Screening crystals of space group P6_3mc for a chosen band gap

Task: among 13 crystals of space group P6_3mc, find one whose band gap is 6.50 eV, within 0.10 eV. Candidates are computed one after another. We use HSE06@PBE in GPAW. The structures used here come from a relaxation with PBEsol. For every candidate, the mean atomic mass is already known. It is listed below.

```
candidate  mean atomic mass (u)
SiSn6O8                      58
MgZn2O3                      34
ZnBeS2                       35
ZrSiO4                       31
LiZnSb                       65
AlGa2P3                      43
MgZn4O5                      37
Al3InN4                      31
Mg2CdO3                      35
AlGa2Sb3                     89
Zn2CdO3                      49
SiGe6O8                      39
Zn2HgTe3                    119
```

Earlier results for crystals of space group P6_3mc show a pattern. Those with a higher mean atomic mass mostly have a smaller band gap. This guides the choice.

1. We start with SiGe6O8. The result is 3.57 eV.
2. Too low. The next candidate needs a lower mean atomic mass. We take ZrSiO4, at 31 u. The result is 6.49 eV.

This crystal fits. The search is complete after two runs.